Can one of 16 crystals of four elements reach a minimum direct gap of 2.963 eV? A match within 0.300 eV counts. We test candidates one after another with HSE06@PBE, run in GPAW. Before these calculations, the structures had been relaxed with PBEsol. The table below gives the mean atomic mass of each candidate, which is known in advance.

```
candidate           mean atomic mass (u)
Ga4SbAs2P (P-42m)                   72.7
Zr2ZnPbS6 (Pmm2)                    64.7
Na2HfMoO6 (R3)                      41.6
Cs2HgS2O6 (R-3m)                    57.0
Sn2Pb4P2O13 (Imm2)                  63.6
Zn3CdTeS3 (P3m1)                    66.5
Hf2SiPbO8 (I-4m2)                   60.0
LaLuAl2O6 (Fm-3m)                   46.4
Al7GaSb4As4 (Cm)                    65.3
Bi4BrNO4 (C2/m)                     99.4
B3SbAsP (Imm2)                      43.3
KNaMgF4 (I4mm)                      23.2
Cs2LaAgCl6 (Fm-3m)                  72.5
ZnAg2SnS4 (I-42m)                   66.0
CsRbPtI6 (F-43m)                   130.5
KNaGeF6 (F-43m)                     27.6
```

The choice follows a trend seen in earlier results for crystals of four elements. In these crystals, the minimum direct gap mostly falls as the mean atomic mass rises. A higher mean atomic mass usually means a smaller minimum direct gap. Hf2SiPbO8 comes first. It gives 3.950 eV. The result is above the target. We turn to a crystal with a higher mean atomic mass: Ga4SbAs2P, at 72.7 u. Its result is 0.828 eV. Draw a straight line through the last two points. It reaches the target at a mean atomic mass of roughly 64.0 u. Sn2Pb4P2O13, at 63.6 u, is the closest match left. It gives 2.905 eV. This crystal is the one that was sought, and the search stops.